# Determination of the biaxial strain in the (0001) plane that yields a target band gap in LiAlO2 (R-3m)

At which biaxial strain in the (0001) plane does the band gap of LiAlO2 (R-3m) come to 6.24 eV, within 0.07 eV? This is determined from PBEsol calculations carried out in the unnamed plane-wave code. The set of settings at which runs are possible is limited to -2.4, -1.2, 0, +1.2 and +2.4 %.

The first run, at 0 %, gives 6.37 eV. The first result lies above the target, but the direction in which to proceed cannot be inferred from one run. At -1.2 %, the value is 6.71 eV. The value moved away from the target. Reversing direction, the run at +1.2 % gives 6.03 eV. The search ends without a suitable setting. Although 6.24 eV lies between the results for the adjacent settings 0 % and +1.2 %, both fall outside the tolerance. The nearer result is that for 0 %, 6.37 eV, and a straight line between the two reaches the target at about +0.5 %.